Screening crystals of space group P-6 by maximum zone-centre phonon frequency without LO shift

Among 9 crystals of space group P-6, we look for one whose maximum zone-centre phonon frequency without LO shift is 829.10 cm⁻¹, to within 20.00 cm⁻¹. Each candidate is calculated in turn with PET-OMAD-S+D3(BJ), using UPET.

Earlier calculations give the volume per atom of every candidate. These values are collected in the following table.

| candidate | volume per atom (Å³) |
|---|---|
| Ge3Sn3N8 | 13.686 |
| Ti3Si3N8 | 11.856 |
| AlGa2B3N6 | 11.760 |
| Zr3Ge3N8 | 14.262 |
| Sc2AlB3N6 | 11.508 |
| Zr3Si3N8 | 13.023 |
| Hf3Ge3N8 | 14.279 |
| AlIn2B3N6 | 12.301 |
| Hf3Si3N8 | 13.147 |

The choice is guided by what earlier results show for crystals of space group P-6: a larger volume per atom usually comes with a lower maximum zone-centre phonon frequency without LO shift. We begin with Sc2AlB3N6 and obtain 1332.40 cm⁻¹. This is too high, so the next candidate should have a larger volume per atom: Ge3Sn3N8, with a volume per atom of 13.686 Å³. It gives 838.58 cm⁻¹. Since the result is within the tolerance, the search has found its crystal.